Using the unnamed code at the PBE level, we search for the biaxial strain in the (001) plane at which TiVW2O8 (Immm) attains a mean nearest-neighbour distance of 1.976 Å, to within 0.002 Å. No settings other than -2.4, -1.2, 0, +1.2 and +2.4 % were included in the calculations.

At 0 %, the first run returns 1.965 Å. The present value is too low. Because stretching a crystal usually moves its atoms apart, the appropriate next setting is +1.2 %, and this yields 1.975 Å. This value meets the target within the tolerance, and no further calculations are required.